The question is which pressure brings the density of ZrTaPb2O6 (P4/mmm) to 9.706 g/cm³, within 0.030 g/cm³. Calculations with MACE-MPA-0 in MACE answer it. Runs are possible only at 0, 4, 8 and 12 GPa.

Run one is at 0 GPa. It gives 9.090 g/cm³. So far the result is too low. Since pressure raises the density, the next setting is 8 GPa. It gave 9.531 g/cm³. A straight line through the last two runs reaches the target near 11.2 GPa. The nearest available setting is 12 GPa. It gives 9.724 g/cm³. The result lies within the tolerance. No further runs are needed.